# Picking one of the crystals that contain magnesium by its band gap

Task: among 12 crystals that contain magnesium, locate one whose band gap lies within 0.200 eV of 2.677 eV. Each candidate gets its own r2SCAN-L calculation in VASP. The table lists the formation energy of every candidate, taken from earlier calculations.

| candidate | structure | formation energy (eV/atom) |
|---|---|---|
| MgTiN2 | P3m1 | -1.39 |
| Y3Mg2Al | P-3m1 | -0.25 |
| SrMg3 | Fm-3m | -0.01 |
| CaMg3 | Fm-3m | -0.05 |
| Mg4CdSe3S2 | I-4m2 | -1.32 |
| MgS | NiAs type | -1.59 |
| MgHgS2 | I-42d | -0.87 |
| MgHfN2 | P3m1 | -1.57 |
| Ca2MgS3 | Cc | -1.90 |
| YMg3 | Fm-3m | -0.10 |
| MgSc2O4 | R3m | -3.40 |
| MgScAu2 | Heusler | -0.70 |

Among crystals that contain magnesium, a higher formation energy mostly goes with a smaller band gap, according to earlier results. The search uses this to pick candidates.

The calculation for MgS, our first pick, gives 3.906 eV. Above target, so a higher formation energy is next: MgHgS2 (-0.87 eV/atom) gives 1.502 eV. The linear estimate from the last two results points to a formation energy near -1.22 eV/atom. The closest remaining candidate is Mg4CdSe3S2, at -1.32 eV/atom. Result: 2.450 eV. Linear estimate: a formation energy of about -1.43 eV/atom. Nearest remaining candidate: MgTiN2 (-1.39 eV/atom). Result: 1.677 eV. The value for MgTiN2 drifts away from the target. The formation energy guides the search only in part, and we proceed. Since the value is too low, we try MgHfN2, which has a lower formation energy (-1.57 eV/atom). Result: 2.655 eV. MgHfN2 meets the target with 2.655 eV. The search ends after five runs.